### Adjusting the share of N replaced by P until AlN (rock salt) has the required density

I looked for the share of N replaced by P at which the density of AlN (rock salt) hits 3.04 g/cm³ (tolerance 0.05 g/cm³), using LAK in VASP. Runs are only available at 0, 25, 50, 75 and 100 %.

I started at 25 % and got 3.62 g/cm³. Too high. With one point the direction is unclear, so a second run at 0 % gives 4.14 g/cm³. The last two runs, joined by a straight line, put the target near 53 %. The closest available, 50 %, gives 3.31 g/cm³. Drawing a straight line through the last two results gives about 66 %. At 75 %, the closest setting, the result is 3.13 g/cm³. Not far enough yet. Going further, to 100 %, gives 3.01 g/cm³. 100 % does it, with 3.01 g/cm³ against the target of 3.04 g/cm³. Total: five runs.